Density of Ge5Te3Se2 (R-3m) tuned by pressure

The question was at which pressure the density of Ge5Te3Se2 (R-3m) came to 6.46 g/cm³, within 0.01 g/cm³. This was answered by PBEsol calculations in VASP. We could run the calculations at 0, 0.5, 1, 1.5 and 2 GPa, and at no other settings.

The series began at 0 GPa, with a result of 6.26 g/cm³. Result too low. Because pressure raises the density, the search moved to 1 GPa, which returned 6.36 g/cm³. A straight line through the last two runs reached the target at about 2.00 GPa. The nearest available setting was 2 GPa, which gave 6.46 g/cm³. The search ended here, since the result was inside the tolerance. Total: three runs.